For MgTiTlAg (F-43m), the mean nearest-neighbour distance should be 2.844 Å, within 0.003 Å. Which thickness of a film with (110) faces gives this? PET-OMat-S calculations in UPET 0.3.1 are used to find out. We can run the calculation at 4.8, 7.2, 9.6 and 12 Å only.

We begin at 4.8 Å and get 2.812 Å. The first run sat at an end of the range. Its value was too low. So only the settings on one side are left. We try 7.2 Å next and get 2.844 Å. The value lies within the tolerance, so we stop.